This page records a search for the pressure that brings the volume per atom of Zr (bcc) to 22.542 Å³ (tolerance 0.020 Å³), using rSCAN in VASP. The only settings available for runs are 0, 0.5, 1 and 1.5 GPa.

First run: 0 GPa, result 22.805 Å³. The result so far is too high. Since pressure lowers the volume per atom, I moved to 0.5 GPa, which gives 22.678 Å³. Drawing a straight line through the last two results puts the target near 1.04 GPa. So next is 1 GPa, giving 22.552 Å³. This lies within the tolerance, which ends the search after three runs.